### Target band gap: candidates from crystals of space group P6_3/mmc that contain chlorine

Aim: find among 11 crystals of space group P6_3/mmc that contain chlorine one whose band gap is 1.11 eV, within 0.10 eV. Candidates are run one by one with PBEsol in VASP 6.6.1. For each candidate, the formation energy from previous calculations is listed below.

| candidate | formation energy (eV/atom) |
|---|---|
| CsMgCl3 | -2.0299 |
| Rb3W2Cl9 | -1.3874 |
| RbNiCl3 | -1.2223 |
| PbHCl | -0.3857 |
| CsCuCl3 | -1.1624 |
| SrHCl | -1.5614 |
| BaHCl | -1.6064 |
| Rb3Cr2Cl9 | -1.5761 |
| CaHCl | -1.5083 |
| CsNiCl3 | -1.2583 |
| K3Mo2ClO7 | -2.0999 |

As a guide: in earlier results for crystals of space group P6_3/mmc that contain chlorine, a higher formation energy usually came with a smaller band gap.

The first candidate is CaHCl, and its band gap comes out as 3.38 eV.

That is too high, so a crystal with a higher formation energy is next: RbNiCl3, whose formation energy is -1.2223 eV/atom. It gives 0.82 eV.

On a straight line through the last two results, the target would lie at a formation energy of roughly -1.2547 eV/atom. Among the remaining candidates CsNiCl3 comes closest, with -1.2583 eV/atom. It gives 0.92 eV.

The value falls short, so we pick Rb3W2Cl9, with a lower formation energy of -1.3874 eV/atom. Result: 1.16 eV.

This is the crystal we were looking for, so the search stops here.